The formation energy of 14 crystals with the spinel structure is calculated one by one with PBEsol in the unnamed plane-wave code until one comes to −1.865 eV/atom within 0.090 eV/atom.

Each candidate with its known mean atomic mass:

| candidate | mean atomic mass (u) |
|---|---|
| MnAl2O4 | 25 |
| ZnAl2O4 | 26 |
| Cr2CdO4 | 40 |
| In2CdO4 | 58 |
| Cr2CdS4 | 49 |
| Sc2ZnO4 | 31 |
| Mg2TiO4 | 23 |
| ZnGa2O4 | 38 |
| ZnIn2O4 | 51 |
| CaIn2O4 | 48 |
| Co2NiS4 | 44 |
| Co2NiSe4 | 70 |
| Cr2NiO4 | 32 |
| MnCr2O4 | 32 |

Among crystals with the spinel structure, a higher mean atomic mass has mostly gone with a higher formation energy in earlier results. The choice of the next candidate relies on this, within crystals with the spinel structure only. A first calculation for Cr2CdS4 yields −0.715 eV/atom. Too high: the search moves to a lower mean atomic mass, choosing Sc2ZnO4 (31 u). The result is −2.981 eV/atom. A straight line through the last two results puts the target at a mean atomic mass of about 40 u. Cr2CdO4 comes nearest among those left (40 u) and gives −1.740 eV/atom. By linear estimate from the last two results, the target lies near a mean atomic mass of 39 u. The closest remaining candidate, ZnGa2O4 at 38 u, gives −1.860 eV/atom. This matches the target of −1.865 eV/atom within the tolerance, so the crystal is the one looked for.